## Which of the crystals that contain tin has the wanted band gap

A band gap of 3.103 eV, to within 0.100 eV, is wanted from among 9 crystals that contain tin. The band gap is worked out in Quantum ESPRESSO with PBE+D3(BJ), one crystal at a time. Relaxation of the structures was done first, with PBEsol.

The candidates, with their known mean atomic mass:

```
candidate	mean atomic mass (u)
Si6GeSnO16 (C2)	25.66
Cs2SnBr6 (Fm-3m)	95.99
Mg2Sn3O5 (I-4m2)	48.47
SnSiO4 (C222_1)	35.13
Si3SnO8 (C2)	27.58
ZnCdGeSnO6 (R3)	46.51
ZnSnAsP (P3m1)	72.50
KBaNaSnO4 (P-1)	47.77
Cs4SnTe2S2 (Cmm2)	107.74
```

Earlier results for crystals that contain tin show that those with a higher mean atomic mass mostly have a smaller band gap. This guides the choice here, though the rule is drawn from crystals that contain tin only.

First candidate: ZnSnAsP. It gives 0.000 eV.

That is too low, so next comes a crystal with a lower mean atomic mass: Si6GeSnO16, at 25.66 u. It gives 4.022 eV.

A straight line through the last two results puts the target at a mean atomic mass of about 36.36 u. Of those left, SnSiO4 comes nearest (35.13 u) and gives 3.100 eV.

The crystal matches the target of 3.103 eV, so no further crystals need checking.